### Search over strain along [001] under uniaxial stress for the transverse strain of AlIn2SbAs2 (Imm2)

For AlIn2SbAs2 (Imm2), the strain along [001] under uniaxial stress giving a transverse strain of -0.625 %, within 0.070 %, was sought. The runs used LDA in VASP. Runs were available for -2, -1, +1 and +2 %, and only for these.

At -1 %, the starting point, the result was 0.351 %. The value so far was too high. Because a crystal that is stretched in one direction usually shrinks across it, the next run used +1 %, which gave -0.331 %.

A linear estimate from the last two runs put the target at about +1.9 %. The run was made at +2 %, the closest setting available, and gave -0.664 %. The result lay within the tolerance of the target, so no further runs were made.